We look for a crystal with a band gap of 2.62 eV, within 0.10 eV, among 13 crystals of four elements. Each candidate is calculated separately with AM05, using SIESTA. Before these calculations, all structures were relaxed with r2SCAN. The mean atomic mass is already known for each candidate and is listed in the following table.

| candidate | mean atomic mass (u) |
|---|---|
| TaVCN (R-3m) | 64 |
| Ti4PdPt3Sn4 (P-43m) | 113 |
| In4SbAs2N (Pmm2) | 93 |
| Ti3Nb2V2N7 (R3m) | 38 |
| Si2GePbO8 (P3m1) | 39 |
| LuYSi2O7 (C2/m) | 39 |
| AlGaB2N4 (R3m) | 22 |
| In4GeSb2S (I-42m) | 101 |
| Al2AgAuO4 (C2/m) | 53 |
| BaHfN2O8 (P-3m1) | 39 |
| Al2Cd3SnO8 (Cm) | 46 |
| SrAl2SnO6 (I-42m) | 36 |
| SrCd2BiSb (P3m1) | 129 |

Previous work on crystals of four elements indicates that a higher mean atomic mass usually accompanies a smaller band gap. This relation helps decide which candidate to try next. The first calculation, for Al2AgAuO4, yields a band gap of 0.99 eV. Since the last result is too low, SrAl2SnO6 is chosen next for its lower mean atomic mass of 36 u. The calculation gives 0.93 eV. The calculation for SrAl2SnO6 did not follow the rule of thumb, as its result lies further from the target. The mean atomic mass is thus only a rough guide, and the search proceeds. As the result falls short of the target, we turn to a crystal with a lower mean atomic mass, namely AlGaB2N4 (22 u), which yields 2.61 eV. This is the crystal the search was looking for, so no further candidates need to be checked.